To find the pressure at which the lattice parameter c of Na2SnPbO4 (P-6m2) comes to 9.3157 Å within 0.0200 Å, we ran PBE calculations in CP2K 2026.2. Calculations could be set up at 0, 2.5, 5 and 10 GPa and at no other settings.

We started at 0 GPa, which gave 9.4984 Å. Because pressure usually shortens the lattice parameters and the last result was too high, the next setting followed directly: 2.5 GPa. Its run gave 9.3200 Å. The value was within the tolerance, so we stopped after two runs.